We search for the pressure that sets the lattice parameter a of Si5Ge (Imm2) to 3.8155 Å within 0.0050 Å. Each run uses PBEsol in VASP. Calculations are available only at 0, 2, 4, 6 and 8 GPa.

The initial setting is 0 GPa. It yields 3.8698 Å.

The result to date is too high. The next step follows from the fact that pressure usually shortens the lattice parameters. Setting 4 GPa gives 3.8179 Å. The target, 3.8155 Å, is thus met within the tolerance. In total the search took two runs.